# The pressure needed for a target density in ScB5N6 (R32)

Goal: find the pressure that brings the density of ScB5N6 (R32) to 2.656 g/cm³, give or take 0.004 g/cm³. Method: PET-MAD-S 1.6+D3(BJ), code: UPET 0.3.1. Calculations can be done at 0, 0.5, 1 and 1.5 GPa, and at no other setting.

The first run, at 0 GPa, gives 2.621 g/cm³. The value so far is too low. Since pressure raises the density, the next setting to try is 1 GPa, which gives 2.683 g/cm³. A straight line through the last two runs reaches the target at about 0.56 GPa. The nearest setting we can use is 0.5 GPa, and it gives 2.654 g/cm³. That is within the tolerance, so the search ends here.